The question is which of 9 crystals that contain nitrogen has a band gap of 1.19 eV, within 0.08 eV. We calculate the band gap one candidate at a time, with MS2 in GPAW 26.7.0. For the structures themselves we relied on a previous relaxation with LDA. The mean atomic mass is already known for each candidate, as listed below.

```
candidate       structure  mean atomic mass (u)
YScInN3              Imm2                 48.45
AlN              wurtzite                 20.49
Al3Ga5As5N3          P3m1                 52.89
YScGaN3              Imm2                 40.93
Al3Ga5Sb3As2N3       P3m1                 61.67
GaInN2             Pmn2_1                 53.14
GaInN2               P3m1                 53.14
GaInAsN              P3m1                 68.37
ScAlInN3             P3m1                 38.13
```

Earlier results for crystals that contain nitrogen show that those with a higher mean atomic mass mostly have a smaller band gap, and this guides the choice.

First we calculate Al3Ga5Sb3As2N3 and obtain 0.00 eV. The value falls short, so we go to Al3Ga5As5N3, whose mean atomic mass of 52.89 u is lower. We obtain 0.00 eV. The result falls short of the target. Next comes ScAlInN3, with a lower mean atomic mass of 38.13 u, and it gives 2.06 eV. If we draw a straight line through the last two results, the target falls at a mean atomic mass of roughly 44.36 u. The closest candidate left is YScGaN3, at 40.93 u, which yields 1.22 eV. That matches the target of 1.19 eV, so this crystal is the one sought.